The target is a minimum direct gap of 4.389 eV for LaLuO3 (P3m1), within 0.006 eV. We calculate with PW91 in GPAW 26.7.0 to locate the biaxial strain in the (0001) plane that gives it. Runs are available at -0.75, 0, +0.75 and +1.5 % and at no other setting.

We start at 0 % and obtain 4.348 eV.
This is too low, and one run does not show which way to go, so we try +1.5 % next. It gives 4.271 eV.
The last two runs define a straight line that hits the target at about -0.80 %. We calculate at the nearest available setting, -0.75 %, which gives 4.388 eV.
This is within the tolerance, so the search ends.